Calculations with revPBE in GPAW are used to find which of 10 crystals of four elements has a band gap of 0.467 eV to within 0.100 eV, treating one candidate at a time. The underlying structures are those obtained from an earlier relaxation with PBEsol.

Values of mean atomic mass, already available for each candidate, are as follows.

| candidate | structure | mean atomic mass (u) |
|---|---|---|
| CsRbSnF6 | P3m1 | 50 |
| TaGaPb2N4 | P4mm | 90 |
| Mg2ZrHfO6 | P4/mmm | 41 |
| Ca2ZrHfO6 | P4/mmm | 45 |
| BaSrZr2Te6 | P-6m2 | 117 |
| YAl4GaN6 | Cm | 29 |
| Sr2ZrHfO6 | P4/mmm | 54 |
| AlAg2Pt2As | P4mm | 118 |
| ZrHf2MoN4 | P3m1 | 75 |
| Ta3V3GaGe | R3 | 105 |

Among crystals of four elements, earlier results indicate that a higher mean atomic mass mostly goes with a smaller band gap. The search uses this as a guide. The search starts with AlAg2Pt2As, for which the calculation gives 0.000 eV. Since the value falls short of the target, the next candidate should have a lower mean atomic mass. The calculation for Ta3V3GaGe, whose mean atomic mass is 105 u, gives 0.000 eV. The result lies below the target. Moving to a lower mean atomic mass, the next candidate is TaGaPb2N4 (90 u), which gives 0.603 eV. After three runs, the search ends without a crystal at the target of 0.467 eV. The results obtained and the search rule place the expected mean atomic mass between 90 u and 105 u, but no candidate that remains untested lies in that range. The nearest value was recorded for TaGaPb2N4, at 0.603 eV.